## Effective hole mass across crystals that contain mercury: progress toward a match

We set out to find which of 12 crystals that contain mercury has an effective hole mass of 0.86 mₑ, within 0.03 mₑ, calculating the effective hole mass with PBE in Quantum ESPRESSO for one candidate at a time.

The table below lists the minimum direct gap of the candidates, taken from calculations carried out earlier.

| candidate | structure | minimum direct gap (eV) |
|---|---|---|
| BeCd2HgTe4 | Pm | 0.6 |
| Mg5HgTe4Se2 | P3m1 | 0.6 |
| ZnHgS2 | P6_3mc | 0.4 |
| MgZn2HgS4 | P3m1 | 1.0 |
| Mg3HgS4 | P3m1 | 1.2 |
| Y2ZrHgO6 | P2_1/c | 2.5 |
| ZnCdHgS3 | P3m1 | 0.5 |
| BeCd2HgSe4 | Pm | 0.4 |
| Mg6HgS7 | R-3m | 1.3 |
| Mg2Hg3SeS4 | R3m | 0.3 |
| Mg2CdHgTe4 | Cm | 0.9 |
| SrHgPbSe3 | P-6 | 0.9 |

Earlier results for crystals that contain mercury show that those with a larger minimum direct gap mostly also have a larger effective hole mass, and this was used to guide the choice of candidates.

1. We began with SrHgPbSe3 and obtained an effective hole mass of 0.66 mₑ.
2. Since the value lay below the target, the next candidate was Mg3HgS4, which has a larger minimum direct gap of 1.2 eV, and its calculation returned 0.47 mₑ.
3. Against our expectation, Mg3HgS4 took us further from the target, which shows that the minimum direct gap is not the only factor involved. The search went on nonetheless. With the value below the target, we moved to Mg6HgS7, whose minimum direct gap of 1.3 eV is larger, and found 0.85 mₑ.

The search therefore stopped with this crystal as the one being looked for.